We want to find the shear strain between [1-100] and [0001] at which Ti2CrN3 (P-3m1) has a mean nearest-neighbour distance of 2.0775 Å, to within 0.0010 Å, using r2SCAN calculations in VASP 6.6.1. Calculations are available only at the following settings: 0, +2.25, +4.5 and +6.75 %.

The search opens with a run at 0 %, which gives 2.0944 Å. Starting at the limit of the range, the first run gave too high a value. The remaining settings all lie on one side of it. Of these, +2.25 % comes next. Its run gives 2.0858 Å. The last two runs, joined by a straight line, suggest about +4.4 %. We therefore try +4.5 %, the nearest available setting, which gives 2.0769 Å. With that, the target is met within the tolerance, and the search ends.